**What biaxial strain in the (001) plane gives CsFeS2 (Immm) the wanted maximum atomic spin moment**

I want the biaxial strain in the (001) plane at which CsFeS2 (Immm) has a maximum atomic spin moment of 2.84 μB, to within 0.01 μB. The runs are PBE calculations in Quantum ESPRESSO 7.5. My calculations are restricted to -3, -1.5, 0, +1.5 and +3 %, so the answer has to come from those runs.

Run 1, at 0 %, gives 2.78 μB. Too low, and the direction is unknown after one run. Second run at −1.5 %: 2.73 μB.

Taking the last two points as a straight line puts the target at roughly +1.8 %, so I go to +1.5 %, the nearest setting. It gives 2.84 μB. Done: +1.5 % gives 2.84 μB, close enough to 2.84 μB. Total: three runs.